## Looking through crystals that contain silicon to match a required bulk modulus

I wanted to find out which of 13 crystals that contain silicon had a bulk modulus of 154 GPa, within 2 GPa. The candidates were calculated one at a time with PET-OMat-S in UPET. For each candidate, the formation energy was known from earlier calculations. The values were as follows.

```
candidate,structure,formation energy (eV/atom)
HfSi3Ge2N8,Cm,-0.6166
TaNiSi4,R-3m,-0.2143
Ni2SiGe,Pmc2_1,-0.3618
Ti4Nb4Si5Ge3,Pm,-0.3964
SiGe5N8,I-4,-0.2114
MnSi,P2_13,-0.4870
NbPdSi2,Pmma,-0.4191
Ni3Pd3Si2Ge,P-6,-0.5664
VPdSi,P-62m,-0.4796
PdIrSiGe,Pm,-0.5062
TiTaSi,P-62m,-0.6311
Si5Sn2C,P-42m,0.3472
ZrWSi4,F222,-0.3805
```

Earlier results for crystals that contain silicon showed that those with a higher formation energy mostly had a lower bulk modulus, and this was used to guide the choice of candidates.

I started with NbPdSi2, which gave 134 GPa.

This was too low, so a crystal with a lower formation energy was chosen next: Ni3Pd3Si2Ge, whose formation energy was -0.5664 eV/atom. It gave 173 GPa.

A linear estimate based on the last two results gave a formation energy of about -0.4946 eV/atom. The closest remaining candidate, MnSi at -0.4870 eV/atom, gave 155 GPa.

Since this was close enough to 154 GPa, this crystal was the one looked for and the search ended after three runs.